For Si3Ge3N8 (Pm) I look for the share of Ge replaced by C that brings the volume per atom to 8.979 Å³, give or take 0.100 Å³, using LDA in CP2K 2026.2. Runs are possible at 0, 33.3, 66.7 and 100 % only, so I have to work with those points.

First run at 33.3 %: 10.031 Å³. Too high, and the direction is unknown after one run. Second run at 0 %: 11.046 Å³. A straight line through the last two runs reaches the target at about 68 %. The nearest available setting is 66.7 %, which gives 9.017 Å³. That is inside the tolerance, and I need no further runs.